Searching copper-doped crystals for a crystal with a chosen substitution energy

This search aims to find which of 15 copper-doped crystals reaches a substitution energy of 1.1 eV, to within 0.2 eV. The calculations use SevenNet-0 in SevenNet, one crystal after another.

For every candidate, the distance to the site's neighbours is known from previous calculations, as the following table shows.

```
candidate  crystal structure                      defect  mean distance to neighbours (Å)
WSiGe                   I4mm  Cu-doped, cell of 27 atoms                            2.714
SiGe             zinc blende  Cu-doped, cell of 54 atoms                            2.348
Zn2SiSnO6                 R3  Cu-doped, cell of 40 atoms                            2.193
PdSe               NiAs type  Cu-doped, cell of 36 atoms                            2.671
Al2GaCo2                P3m1  Cu-doped, cell of 30 atoms                            2.474
CdSnO3                  Pnma  Cu-doped, cell of 40 atoms                            2.638
MgZn3O4                 Amm2  Cu-doped, cell of 32 atoms                            2.013
Mg2Hf3O8              P6_3mc  Cu-doped, cell of 26 atoms                            2.135
MgZn2O3                 P3m1  Cu-doped, cell of 24 atoms                            2.015
CdO                rock salt  Cu-doped, cell of 32 atoms                            2.243
PdPtSi2               Pmc2_1  Cu-doped, cell of 32 atoms                            2.662
AlInCdO4                Imma  Cu-doped, cell of 28 atoms                            2.175
MgO                rock salt  Cu-doped, cell of 32 atoms                            2.147
NiPdSiGe              Pmc2_1  Cu-doped, cell of 32 atoms                            2.479
SnSe               rock salt  Cu-doped, cell of 32 atoms                            2.820
```

The choice is guided by a trend seen in earlier results for copper-doped crystals: those with a larger distance to the site's neighbours mostly have a lower substitution energy.

First in line is Cu-doped AlInCdO4, with a calculated substitution energy of 1.6 eV.

Being too high, the result points towards a larger distance to the site's neighbours, so Cu-doped CdO is tried next. Its distance to the site's neighbours is 2.243 Å, and it yields 1.5 eV.

Following a straight line through the last two points leads to a distance to the site's neighbours of about 2.515 Å. The best match left is Cu-doped NiPdSiGe, with 2.479 Å, and the calculation returns 0.8 eV.

A straight line through the last two results puts the target at a distance to the site's neighbours of about 2.378 Å. Of the crystals left, Cu-doped SiGe comes closest with 2.348 Å, and it gives 1.0 eV.

With that, the target of 1.1 eV is met within the tolerance, and the search has found its crystal after four runs.